We sought the biaxial strain in the (0001) plane at which the volume per atom of ZnHg4Se5 (R3m) reaches 27.071 Å³, within 0.030 Å³, using Stillinger-Weber calculations in LAMMPS. Only the settings -1, -0.5, 0, +0.5 and +1 % are accessible in the present set of runs.

Our initial setting of -1 % gives 26.628 Å³.

At this stage the result was too low. It is known that stretching a crystal usually gives it more volume, so -0.5 % was chosen next, giving 26.776 Å³.

Linear estimation from the last two results places the target near +0.50 %, so we ran +0.5 %, which yields 27.067 Å³.

This lies within the tolerance, and the search for 27.071 Å³ ended after three runs.